The question is which of 12 crystals of space group Cm reaches a longitudinal speed of sound of 2.91 km/s, within 0.10 km/s. Each candidate is calculated in turn, with PET-MAD-S 1.6 in UPET.

For each candidate, earlier calculations provide the mean nearest-neighbour distance. These values are listed below.

| candidate | mean nearest-neighbour distance (Å) |
|---|---|
| CsNa3Se6 | 2.68 |
| HfMo2N3 | 2.17 |
| VWN | 2.00 |
| Ga2In4As3N3 | 2.22 |
| YGaIn4N6 | 2.08 |
| TaWO3 | 2.07 |
| ZrHf5C5N | 2.30 |
| Al5In2SbAsP5 | 2.42 |
| Si7GeSn4 | 2.45 |
| GaIn4Sb3P2 | 2.59 |
| SiGe2Sn3 | 2.54 |
| Si9Ge5 | 2.37 |

For crystals of space group Cm, earlier results link mean nearest-neighbour distance and longitudinal speed of sound. A larger mean nearest-neighbour distance mostly comes with a lower longitudinal speed of sound. The choice below follows this.

1. The first candidate, Ga2In4As3N3, gives 4.82 km/s.
2. Too high. So the next candidate has a larger mean nearest-neighbour distance. This is GaIn4Sb3P2, at 2.59 Å. Result: 3.98 km/s.
3. This is too high. The next choice is CsNa3Se6, whose mean nearest-neighbour distance is larger, at 2.68 Å. It gives 2.89 km/s.

The result is within the tolerance. This crystal is the answer. The search took three runs.